# Finding the biaxial strain in the (001) plane that gives Al3GaO6 (Cm) a chosen volume per atom

For Al3GaO6 (Cm), we look for the biaxial strain in the (001) plane at which the volume per atom comes to 9.768 Å³, within 0.020 Å³. Each run is a calculation with PBEsol in VASP 6.6.1. Calculations are available only at the following settings: -1.5, -0.75, 0, +0.75 and +1.5 %.

A first run at −0.75 % yields 9.660 Å³.

The value so far is too low. Since stretching a crystal usually gives it more volume, the next setting should lie on the side this indicates, so we try +0.75 %. It gives 9.870 Å³.

If we draw a straight line through the last two results, it meets the target near +0.02 %. We run at 0 %, the closest setting available, and obtain 9.764 Å³.

The search therefore ends after three runs, since the result is within the tolerance.